Our target is a maximum zone-centre phonon frequency without LO shift of 825.7 cm⁻¹, with a tolerance of 30.0 cm⁻¹. The candidates are 9 crystals of three elements. We compute their maximum zone-centre phonon frequencies without LO shift one by one with PBE in VASP 6.6.1. For each candidate, the volume per atom is known from earlier work. We list them here.

```
candidate  structure  volume per atom (Å³)
CaAgAs         P-62m                21.821
KTlI2          P-3m1                46.082
Zn2TeSe         Amm2                23.566
Cd4SeS3         P3m1                26.994
GeSiC2          P3m1                11.333
GeSnO4          Pnc2                10.962
Zn4Te3Se        P3m1                28.047
Li2PdH4       I4/mmm                 9.466
CsClO3           R3m                21.553
```

Earlier results give us a guide for crystals of three elements. In them, the volume per atom and the maximum zone-centre phonon frequency without LO shift mostly move in opposite directions. So a larger volume per atom points to a lower maximum zone-centre phonon frequency without LO shift.

We start with KTlI2. The calculation gives 105.8 cm⁻¹.

The last result lies below the target. We pick Zn4Te3Se, since its volume per atom of 28.047 Å³ is smaller. Its result is 208.7 cm⁻¹.

This is too low. So we choose a crystal with a smaller volume per atom: GeSiC2, with 11.333 Å³. It gives 837.2 cm⁻¹.

The tolerance is met. We have found the crystal after three runs.